SiGeO4 (Cm): determination of the biaxial strain in the (100) plane required for a specified density

We require the biaxial strain in the (100) plane that brings the density of SiGeO4 (Cm) to 2.467 g/cm³ (tolerance 0.004 g/cm³). Runs were made with GPAW at the PBE level. Runs are limited to -3, -2, -1 and 0 %, and no intermediate settings are available.

Starting at 0 %, the value obtained is 2.382 g/cm³. The result stands too low, and stretching a crystal usually lowers its density. On that basis -1 % is chosen next and gives 2.407 g/cm³. Drawing a straight line through the two most recent results puts the target near -3.4 %. At -3 %, the closest available setting, the result is 2.466 g/cm³. The result is within tolerance of the target of 2.467 g/cm³, and the search closes here.